What biaxial strain in the (0001) plane gives MgCdSiGeO6 (R3) an in-plane stress of -7.3 GPa, within 1.0 GPa? r2SCAN calculations in VASP provide the answer. The choice is limited to -3, -1.5, +1.5 and +3 %, since runs are possible only there.

The first result, at -3 %, is -15.8 GPa. -1.5 % comes next and gives -7.6 GPa. It was chosen because the value so far is too low and more stretching needs more tensile stress. The result is within the tolerance, and no further run is needed.